Of 11 crystals that contain selenium, one is sought whose volume per atom comes to 15.74 Å³, within 0.60 Å³. Each candidate is calculated in turn with PET-OMat-S in UPET. The mean atomic mass of the candidates, known in advance, is listed below.

```
candidate            mean atomic mass (u)
RbBSe3 (P2_1/c)                      66.6
Be2SeS (P-4m2)                       32.3
Li3AuSe2 (Cmme)                      62.6
HgCdSe2 (Pmn2_1)                    117.7
Hg5TeSe4 (I-4m2)                    144.6
Mg2HgSe3 (P-3m1)                     81.0
CaLuScTe2Se2 (P2/m)                  96.2
Lu2SeO2 (P-3m1)                      92.2
Zn3SeS2 (P31m)                       56.5
ZrSiSe4 (P-4m2)                      72.5
Zn4CdSe5 (I-4m2)                     76.9
```

Among crystals that contain selenium, a higher mean atomic mass has mostly gone with a larger volume per atom in earlier results, and the search uses this as a guide.

For the first candidate, Zn4CdSe5, the volume per atom comes out as 24.80 Å³. This is too high, so the next candidate has a lower mean atomic mass: Be2SeS, at 32.3 u. It gives 15.89 Å³. Its result meets the target of 15.74 Å³ within the tolerance, and the search among the crystals ends.